The question was which of 15 films with (110) faces had an ionisation energy of 5.59 eV, within 0.10 eV. It was answered by LDA calculations in GPAW 26.7.0, one candidate after another. The structures used here had first been relaxed with r2SCAN. The table below lists the band gap of the candidates, taken from earlier calculations.

```
candidate     crystal structure             film  band gap (eV)
SiGe(110)           zinc blende  4.0 Å, H-capped          2.182
AlPO4(110)               C222_1            5.1 Å          5.761
K2SiF6(110)               Fm-3m            5.7 Å          6.641
SiO2(110)                 I-42d           10.6 Å          3.709
SnC(110)            zinc blende  5.4 Å, H-capped          2.227
NbBiO4(110)              Cmc2_1            3.8 Å          2.688
InAs(110)           zinc blende           17.2 Å          0.326
RbBr(110)             rock salt           14.9 Å          3.498
Pb2SeS(110)              P4/mmm           12.0 Å          1.064
TlI(110)              CsCl type           14.9 Å          1.603
ZnO(110)            zinc blende            8.0 Å          1.200
CsTlICl(110)               P4mm           13.7 Å          2.858
ZrSnS4(110)                Imma           10.3 Å          0.996
HgTe(110)           zinc blende           13.8 Å          0.331
HgSe(110)           zinc blende            4.3 Å          1.067
```

Among films with (110) faces, a larger band gap mostly went with a higher ionisation energy in earlier results, and the search made use of this. The search began with CsTlICl(110), whose ionisation energy came out as 5.22 eV. The value fell short of the target, so the search moved to a larger band gap, taking RbBr(110) (3.498 eV). It gave 5.64 eV. The search ended here, since this crystal was the one being looked for.